Using CP2K with PBE, we searched for the biaxial strain in the (0001) plane that brought the band gap of La2O3 (P6/mmm) to 1.49 eV, within a tolerance of 0.01 eV. Only the settings -2, -1, 0, +1 and +2 % were available for the calculations.

The search began at 0 %, which gave 1.57 eV. With the value above the target and only one run available, the direction was unknown. A second run at -2 % gave 1.49 eV. This met the target of 1.49 eV within the tolerance, completing the search after two runs.